## Data on crystals that contain scandium: selection by heat capacity at 300 K

Among 12 crystals that contain scandium, a crystal with a heat capacity at 300 K of 16.53 J/(K·mol of atoms), within 0.20 J/(K·mol of atoms), is sought. Calculations with PET-OMAD-S in UPET 0.3.1 are carried out for one candidate after another.

Values of the volume per atom from earlier calculations are given below for all candidates.

```
candidate            volume per atom (Å³)
ScAlIn2N4 (R-3m)                    11.13
Sc6InSnC2 (Fm-3m)                   18.11
Sc2ZnCd (Heusler)                   19.67
MgSc (CsCl type)                    22.60
Sc2ZrB6 (R-3m)                       9.90
ScHfN2 (P4/mmm)                     11.18
Sc4NiPd3Sb4 (P-43m)                 20.18
ScTi (Pmma)                         19.82
ScAlIn2 (P4/mmm)                    20.28
ScZrRu2 (P4/mmm)                    16.28
ScAl (CsCl type)                    18.70
Sc2GaCu3O6 (C2/m)                   12.02
```

The choice was guided by earlier results for crystals that contain scandium, in which the heat capacity at 300 K is mostly higher where the volume per atom is larger.

The first candidate is Sc2ZnCd, and its heat capacity at 300 K comes out as 24.36 J/(K·mol of atoms).

The last value lies above the target. Moving to a smaller volume per atom, Sc2ZrB6 (9.90 Å³) is calculated, and 16.42 J/(K·mol of atoms) is obtained.

The target of 16.53 J/(K·mol of atoms) is matched within the tolerance by this crystal, and the search was closed after two runs.